This section looks for the pressure that gives BN (zinc blende) a Poisson's ratio of 0.1335, within 0.0005. All runs use PBEsol in Quantum ESPRESSO. Calculations are available only at 0, 2, 4, 6 and 8 GPa.

The search starts at 2 GPa. The result is 0.1258.

This value is too low. One run does not show which way to go. A second run is therefore made at 0 GPa. It gives 0.1231.

By a straight line through the last two results, the target lies at about 7.7 GPa. Of the available settings, 8 GPa is nearest. It yields 0.1336.

The result matches the target of 0.1335 within the tolerance. No further run is needed.